The aim of this part was to find the biaxial strain in the (10-10) plane at which the volume per atom of Al2O3 (R-3c) reached 9.04 Å³, within 0.01 Å³. To answer this, calculations were run with PET-OMat-S in UPET. We were able to run the calculations at 0, +0.75, +1.5 and +2.25 % and at no other settings.

A first run was made at 0 %. It gave 8.75 Å³. At this point the value was too low. From physics, stretching a crystal usually gives it more volume. Following this, +0.75 % was run next and gave 8.85 Å³.

A linear estimate from the last two runs put the target at about +2.18 %. The closest setting available was +2.25 %, and the run there gave 9.04 Å³. Since this lay within the tolerance, no further runs were needed, and three runs had been made in total.